Among 10 crystals of space group P4/mmm, the target is an elastic constant C11 of 86 GPa to within 9 GPa. Calculations use SevenNet-l3i5 in SevenNet and treat one candidate at a time.

Earlier calculations give the mean nearest-neighbour distance of each candidate, listed below.

```
candidate  mean nearest-neighbour distance (Å)
TaCo2Ru                                   2.65
RbLaSn2S6                                 2.73
Ca2Ti2O5                                  2.11
Ti2AlRu                                   2.69
LiNb4O5F                                  2.17
GeSnTe2                                   3.11
Co7W                                      2.51
Fe8Co7Pt                                  2.41
RbLaZr2S6                                 2.70
Ba2HfCrO6                                 2.18
```

For crystals of space group P4/mmm, earlier results indicate that the elastic constant C11 is mostly lower where the mean nearest-neighbour distance is larger. The choice of candidates follows this trend.

1. First, TaCo2Ru is calculated. Its elastic constant C11 is 316 GPa.
2. That is too high, so a crystal with a larger mean nearest-neighbour distance comes next: RbLaSn2S6, with a mean nearest-neighbour distance of 2.73 Å. It gives 83 GPa.

This crystal fits the requirement within the tolerance, which completes the search after two runs.